### Selecting one of the crystals of space group P-4m2 by its isotopically pure lattice thermal conductivity at 300 K

We search 10 crystals of space group P-4m2 for an isotopically pure lattice thermal conductivity at 300 K of 77.7 W/(m K), within 3.0 W/(m K). Each candidate is calculated in turn with PBEsol in Quantum ESPRESSO. The table below lists the transverse speed of sound of each candidate from earlier calculations.

```json
[
  {"candidate": "GaAlP2", "transverse speed of sound (km/s)": 3.9},
  {"candidate": "ZnBeS2", "transverse speed of sound (km/s)": 3.7},
  {"candidate": "Zn2TeS", "transverse speed of sound (km/s)": 2.3},
  {"candidate": "AlBP2", "transverse speed of sound (km/s)": 5.3},
  {"candidate": "Be2SeS", "transverse speed of sound (km/s)": 4.1},
  {"candidate": "YScN2", "transverse speed of sound (km/s)": 2.9},
  {"candidate": "GaBP2", "transverse speed of sound (km/s)": 4.7},
  {"candidate": "AlBAs2", "transverse speed of sound (km/s)": 3.8},
  {"candidate": "ZnCdSe2", "transverse speed of sound (km/s)": 1.9},
  {"candidate": "Cd2TeSe", "transverse speed of sound (km/s)": 1.6}
]
```

Earlier results for crystals of space group P-4m2 show that those with a higher transverse speed of sound mostly have a higher isotopically pure lattice thermal conductivity at 300 K. This guides the choice. ZnBeS2 is calculated first. The isotopically pure lattice thermal conductivity at 300 K is 33.4 W/(m K). This is too low. A crystal with a higher transverse speed of sound is next: AlBP2, with 5.3 km/s. It gives 90.8 W/(m K). From a straight line through the last two points, the target lies near a transverse speed of sound of 4.9 km/s. We take GaBP2, at 4.7 km/s, and get 86.1 W/(m K). A linear estimate from the last two results gives a transverse speed of sound of about 3.6 km/s. The closest remaining candidate is AlBAs2 (3.8 km/s), which gives 79.8 W/(m K). This crystal matches the target. No further candidates are needed.